Ti2SiGe (Pmmm): choosing the pressure to reach a given Fermi velocity

To find the pressure that gives Ti2SiGe (Pmmm) a Fermi velocity of 4.050 ×10⁵ m/s within 0.030 ×10⁵ m/s, I ran a series of LDA calculations with the unnamed plane-wave code. Only a fixed set of settings could be run, namely 0, 5, 10 and 20 GPa.

At 0 GPa, the first calculation yielded 3.980 ×10⁵ m/s. At the extreme setting used first, the result came out too low. This left settings on one side only, and the following run, at 5 GPa, gave 4.064 ×10⁵ m/s. I reached the target after two runs: 5 GPa gives 4.064 ×10⁵ m/s.